Using MACE-MPA-0 in MACE, we look for the share of N replaced by P at which the lattice parameter a of Al2GaInN4 (Pm) equals 6.617 Å to within 0.060 Å. Keep in mind that calculations are available only at 0, 25, 50, 75 and 100 %, so the answer has to be one of these settings.

Starting at 25 %, we find 6.036 Å. Too low. To learn which direction helps, we make a second run at 50 % and obtain 6.318 Å.

Drawing a straight line through the last two results, we expect the target at about 77 %. The nearest setting we can use is 75 %, and it gives 6.617 Å. This is within the tolerance, so the search stops here.